The task is to determine the biaxial strain in the (010) plane that brings the density of TaNb5AsP5 (Cm) to 7.280 g/cm³ within 0.010 g/cm³. All runs use PET-MAD-S 1.6 in UPET. The accessible settings are limited to 0, +0.75, +1.5 and +2.25 %.

Run 1 at 0 %: 7.480 g/cm³.

Stretching a crystal usually lowers its density. With the value too high, this points to +0.75 % as the next setting. Result: 7.411 g/cm³.

A straight line through the last two runs reaches the target at about +2.17 %. The nearest available setting is +2.25 %, which gives 7.282 g/cm³.

The result meets the target of 7.280 g/cm³ within tolerance. The search ends after three runs.